## Matching a wanted density within a set of crystals of space group P31m that contain nitrogen

Among 10 crystals of space group P31m that contain nitrogen, we look for one with a density of 6.04 g/cm³, to within 0.20 g/cm³. Calculations use r2SCAN in VASP, one candidate per run. Below, each candidate appears with its mean atomic mass, which is already known.

\begin{tabular}{lr}
\hline
candidate & mean atomic mass (u) \\
\hline
TaNb5C3N3 & 60 \\
HfTaN & 124 \\
Al3B3SbP2N3 & 28 \\
Ga6AsN5 & 47 \\
Al2GaB3N6 & 20 \\
TaNb2Cr3N6 & 51 \\
In6AsN5 & 69 \\
AlGa5N6 & 38 \\
Al6AsN5 & 26 \\
AlGa2In3N6 & 50 \\
\hline
\end{tabular}

Earlier results for crystals of space group P31m that contain nitrogen show that those with a higher mean atomic mass mostly have a higher density. We use this to guide the choice.

The calculation for HfTaN, our first candidate, gives a density of 14.63 g/cm³. That result is too high, so a crystal with a lower mean atomic mass comes next: Ga6AsN5, whose mean atomic mass is 47 u. It gives 6.03 g/cm³. This is the crystal we were looking for, so the search ends here.